The question addressed is at which thickness of a film with (010) faces the surface energy of Ta2VCN2 (Amm2) comes to 3.249 J/m², within 0.002 J/m². It is answered with PBE calculations in VASP. Runs are possible only at the following settings: 4.5, 9, 13.6 and 18.1 Å.

The search is started at 13.6 Å, where 3.253 J/m² is obtained. This is too high, and one run does not show which way to go, so a second run is made at 4.5 Å. It gives 3.159 J/m².

Since the target falls between the values at 4.5 Å and 13.6 Å, the next run is made at 9 Å, between them. It gives 3.249 J/m². This lies within the tolerance of the target, and the search is stopped here.